Selecting from point defects in crystals that contain nitrogen by defect formation energy

We look for a crystal among 10 point defects in crystals that contain nitrogen whose defect formation energy is −1.3 eV, to within 0.3 eV. Each candidate is calculated in turn with PBEsol, using VASP 6.6.1.

Earlier calculations provide the outward shift of the neighbours for every candidate, as summarised below.

| candidate | crystal structure | defect | mean outward shift of neighbours (Å) |
|---|---|---|---|
| HfTaCN | R3m | Hf-on-Ta antisite, cell of 28 atoms | 0.0 |
| WMo3N4 | P-6m2 | Mo vacancy (site 1 of 2), cell of 31 atoms | 0.0 |
| Ca2HN | P-3m1 | H vacancy, cell of 35 atoms | 0.0 |
| Sc4InN5 | I4/m | N vacancy (next to 1 In and 5 Sc), cell of 29 atoms | 0.1 |
| GaAl3N4 | P-42m | Al vacancy (site 1 of 2), −3% biaxial strain in the (001) plane, cell of 31 atoms | 0.2 |
| ZrHfTiN3 | P3m1 | Ti vacancy, cell of 23 atoms | 0.1 |
| AlGa2N3 | Cm | Ga vacancy (site 4 of 4), cell of 23 atoms | 0.2 |
| Al3Ga2InN6 | P3m1 | Ga-on-Al antisite (site 3 of 3), cell of 36 atoms | 0.0 |
| Al5AsP2N2 | R3m | N vacancy (site 1 of 2), cell of 29 atoms | 0.2 |
| ZnSiN2 | R3m | Zn-on-Si antisite, cell of 28 atoms | 0.2 |

Among point defects in crystals that contain nitrogen, a larger outward shift of the neighbours has mostly gone together with a higher defect formation energy in earlier results. The search uses this as a guide.

1. For the Ti vacancy in ZrHfTiN3, the first crystal calculated, the result is 3.6 eV.
2. To bring the value down, we go to a smaller outward shift of the neighbours. The candidate the Hf-on-Ta antisite in HfTaCN, at 0.0 Å, gives −1.2 eV.

This is within the tolerance: the Hf-on-Ta antisite in HfTaCN has a value of −1.2 eV.